We search for the biaxial strain in the (010) plane that brings the mean nearest-neighbour distance of TaCo3Ir3Mo (Amm2) to 2.578 Å. The tolerance is 0.002 Å. All runs use MACE-MPA-0 in MACE. The runs are limited to -1.5, -0.75, 0, +0.75 and +1.5 %.

We start at 0 %. The result is 2.590 Å. The current value is too high. The next setting follows from physics, because stretching a crystal usually moves its atoms apart. We choose -0.75 %. It yields 2.579 Å. This is within the tolerance of the target, 2.578 Å. The search ends here, after two runs.